For AlGa2N3 (P3m1), I searched for the pressure that gives a lattice parameter a of 3.1397 Å within 0.0040 Å, using calculations with PBEsol in VASP. My calculations are limited to the settings 0, 4, 8, 12 and 16 GPa.

For a starting point I chose 8 GPa. This gave 3.1190 Å.

The value so far was too low. Since pressure usually shortens the lattice parameters, I moved to 4 GPa, which gave 3.1379 Å.

The result is within the tolerance, which ended the search after two runs.